Among 14 crystals that contain phosphorus, one is sought whose minimum optical phonon frequency equals 51 cm⁻¹, to within 7 cm⁻¹. Candidates are calculated one after another with GFN1-xTB, using tblite.

Earlier calculations provide the bulk modulus of each candidate, as listed in the following table.

| candidate | bulk modulus (GPa) |
|---|---|
| Al4InP5 (R3m) | 69 |
| In4SbP3 (I-42m) | 63 |
| Al6AsP5 (C222) | 70 |
| In5As2P3 (C2) | 61 |
| Al5InP6 (P3m1) | 70 |
| Al6GaAs6P (Cm) | 66 |
| B5P4N (R3m) | 185 |
| Ga3SbAs2P2 (Cm) | 62 |
| In4BiAsP2 (R3m) | 53 |
| B4SbAs2P (P-42m) | 146 |
| BP (wurtzite) | 163 |
| B4AsP3 (Amm2) | 160 |
| B6PN5 (R3) | 318 |
| In6AsP5 (Pmm2) | 65 |

Prior results for crystals that contain phosphorus suggest that the minimum optical phonon frequency is mostly higher where the bulk modulus is higher, and the search makes use of this relation.

The first calculation concerns BP and yields a minimum optical phonon frequency of 192 cm⁻¹. Since the value exceeds the target, the search turns to a crystal with a lower bulk modulus, namely In4BiAsP2 (53 GPa). The result is 12 cm⁻¹. Because this value is below the target, the next calculation concerns Al6AsP5, whose bulk modulus is higher, at 70 GPa. It returns 94 cm⁻¹. According to a straight line through the two most recent results, the target corresponds to a bulk modulus of about 61 GPa. The candidate closest to this value is In5As2P3, with 61 GPa, and it produces 51 cm⁻¹. The result matches the target of 51 cm⁻¹, so this crystal is the one sought, found after four runs.